At which strain along [111] under uniaxial stress does the minimum optical phonon frequency of Si (diamond) reach 503.8 cm⁻¹, within 0.7 cm⁻¹? To answer this, calculations with PBE in ABINIT are run at several settings. A run is possible at each of -2, -1, +1 and +2 %, and these are the only settings we can use.

At -2 %, the initial run gives a value of 505.7 cm⁻¹. The first run already used a setting at one end of the available range, and its value came out too high. Only settings on one side of it are therefore left to try, so the search moves on to -1 %, which gives 504.0 cm⁻¹. This meets the target of 503.8 cm⁻¹ within the tolerance, and so the search is finished.